Worked exercise: screening crystals of space group P-6m2 for a given mean nearest-neighbour distance

The target was a mean nearest-neighbour distance of 2.4076 Å, with a tolerance of 0.0400 Å, and the candidates were 12 crystals of space group P-6m2. Each run used PBE+D3(BJ) in CP2K and covered a single candidate.

The mean atomic mass of each candidate was already known and was listed in the table below.

```json
[
  {"candidate": "Rb4PCl", "mean atomic mass (u)": 68.0},
  {"candidate": "Sr2Ag2PbAs", "mean atomic mass (u)": 112.2},
  {"candidate": "Al2SeS", "mean atomic mass (u)": 41.2},
  {"candidate": "SiSn", "mean atomic mass (u)": 73.4},
  {"candidate": "AgAu2Sb", "mean atomic mass (u)": 155.9},
  {"candidate": "Al2B2AsPN2", "mean atomic mass (u)": 26.2},
  {"candidate": "MgSiN2", "mean atomic mass (u)": 20.1},
  {"candidate": "CsRbMg2Cl6", "mean atomic mass (u)": 48.0},
  {"candidate": "AlB3Sb4", "mean atomic mass (u)": 68.3},
  {"candidate": "AlBSb2", "mean atomic mass (u)": 70.3},
  {"candidate": "GaBPN", "mean atomic mass (u)": 31.4},
  {"candidate": "BaAlGe", "mean atomic mass (u)": 79.0}
]
```

Earlier data on crystals of space group P-6m2 showed a higher mean atomic mass mostly paired with a larger mean nearest-neighbour distance. The next candidate was chosen with this in mind. A first run was made for Rb4PCl, giving 3.3711 Å. Being too high, the result led to the choice of MgSiN2, a crystal with a lower mean atomic mass of 20.1 u, which yielded 1.8700 Å. Treating the last two results as lying on a straight line suggested a mean atomic mass of about 37.3 u, so Al2SeS, with 41.2 u, was calculated next, yielding 2.3837 Å. This crystal fell within the tolerance, so the search was complete after three runs.